Target: a maximum zone-centre phonon frequency without LO shift of 489.3 cm⁻¹ ± 2.0 cm⁻¹ for Si (R-3). Setting varied: biaxial strain in the (0001) plane. Method: r2SCAN, run in GPAW 26.7.0. Only the settings -2, -1, 0, +1 and +2 % are available for runs.

At 0 % the first run gives 477.6 cm⁻¹.

The result falls short of the target. A second run, at -1 %, shows the direction and gives 490.4 cm⁻¹. This lies within the tolerance of the target, so no further run is needed. Total: two runs.